For FeB (Pnma), we look for the biaxial strain in the (100) plane at which the mean nearest-neighbour distance equals 1.9511 Å to within 0.0020 Å. Each run uses PBE in VASP. The available runs cover -2.4, -1.2, 0, +1.2 and +2.4 % and no other settings.

The search begins at +2.4 %, which gives 1.9785 Å. The current result is too high, and stretching a crystal usually moves its atoms apart. The search accordingly continues with +1.2 % and obtains 1.9745 Å. The value moved toward the target without reaching it. At 0 %, further on, the result is 1.9646 Å. A linear estimate from the last two runs puts the target near -1.6 %. We run at -1.2 %, the closest available setting, and obtain 1.9499 Å. This is within the tolerance, so the search stops here.